Dependence of the lattice parameter c of V3GeN (Cmcm) on pressure

The pressure at which V3GeN (Cmcm) attains a lattice parameter c of 7.682 Å, within 0.003 Å, is sought through calculations with r2SCAN in the unnamed plane-wave code. Values exist only at 0, 2.5, 5, 7.5 and 10 GPa, with no intermediate settings.

Run one, at 0 GPa, gives 7.725 Å.

It is known that pressure usually shortens the lattice parameters. As the value obtained so far is too high, 5 GPa is chosen next and yields 7.697 Å.

A straight line through the last two runs reaches the target at about 7.7 GPa, and the nearest available setting, 7.5 GPa, gives 7.682 Å.

As this lies within the tolerance, no further runs are needed. The search took three runs.